Task: find the pressure at which the lattice parameter c of FeC5O5 (C2/c) reaches 8.67 Å, within 0.03 Å. We answer this with r2SCAN+rVV10 calculations in the unnamed code. The available settings are 0, 2, 4 and 6 GPa. No other values can be used.

The first run is at 4 GPa. It gives 8.50 Å.

The current value is too low. Because pressure usually shortens the lattice parameters, the next setting is 0 GPa. This run gives 9.02 Å.

A linear estimate from the last two runs gives about 2.7 GPa. The nearest setting available is 2 GPa. There we get 8.67 Å.

This is within the tolerance, so the search ends.

The following table gives each run from the steps above, in the order they were made.

| pressure (GPa) | c (Å) |
|---|---|
| 4 | 8.50 |
| 0 | 9.02 |
| 2 | 8.67 |